This workflow searches 15 crystals of three elements for a shear modulus of 65.59 GPa, accepting results within 3.00 GPa. Each candidate is calculated in turn with rSCAN in VASP 6.6.1. The volume per atom of each candidate is known from earlier calculations and is listed below.

```json
[
  {"candidate": "MgCdO2", "structure": "P4/mmm", "volume per atom (Å³)": 11.578},
  {"candidate": "Si4GeSn", "structure": "I-4m2", "volume per atom (Å³)": 22.753},
  {"candidate": "HfPtGe", "structure": "half-Heusler", "volume per atom (Å³)": 19.181},
  {"candidate": "MgBe2As2", "structure": "P-3m1", "volume per atom (Å³)": 15.820},
  {"candidate": "Pb2TeS", "structure": "P4/mmm", "volume per atom (Å³)": 30.931},
  {"candidate": "TiPtGe", "structure": "half-Heusler", "volume per atom (Å³)": 17.541},
  {"candidate": "MgBe2P2", "structure": "P-3m1", "volume per atom (Å³)": 14.169},
  {"candidate": "HfPtSi", "structure": "half-Heusler", "volume per atom (Å³)": 18.565},
  {"candidate": "YScN2", "structure": "P4/mmm", "volume per atom (Å³)": 13.100},
  {"candidate": "HfNF", "structure": "half-Heusler", "volume per atom (Å³)": 11.133},
  {"candidate": "Al4SbAs3", "structure": "P-43m", "volume per atom (Å³)": 24.431},
  {"candidate": "Ge4Se3S", "structure": "Pm-3m", "volume per atom (Å³)": 21.588},
  {"candidate": "Ti3AuC", "structure": "Pm-3m", "volume per atom (Å³)": 14.421},
  {"candidate": "HfPbO3", "structure": "cubic perovskite", "volume per atom (Å³)": 13.934},
  {"candidate": "HfSiC2", "structure": "P3m1", "volume per atom (Å³)": 13.037}
]
```

Earlier results for crystals of three elements show that those with a larger volume per atom mostly have a lower shear modulus, and this guides the choice of the next candidate.

We begin with HfSiC2, which gives 70.31 GPa.

Too high. The next choice is MgBe2P2, whose volume per atom of 14.169 Å³ is larger, and it yields 64.98 GPa.

This is the crystal the search was looking for, so it ends here.